# Finding the share of S replaced by Se that gives Na2S3 (Cmc2_1) a chosen density

At which share of S replaced by Se does the density of Na2S3 (Cmc2_1) come to 3.90 g/cm³? The tolerance is 0.08 g/cm³. To answer this, I ran vdW-DF-cx calculations in VASP. The calculations can only be done at 0, 16.7, 66.7, 83.3 and 100 %.

The first calculation is at 0 %. The result is 2.26 g/cm³. The first result, taken at the outermost setting, was under the target. The search can only move one way from there, so 16.7 % followed, giving 2.58 g/cm³.

I drew a straight line through the last two results. It meets the target at about 86 %. The nearest setting is 83.3 %, which gives 3.61 g/cm³. The last step went the right way but not far enough. The next run is therefore at 100 %, further on. It gives 3.90 g/cm³. This is within the tolerance. The search is complete.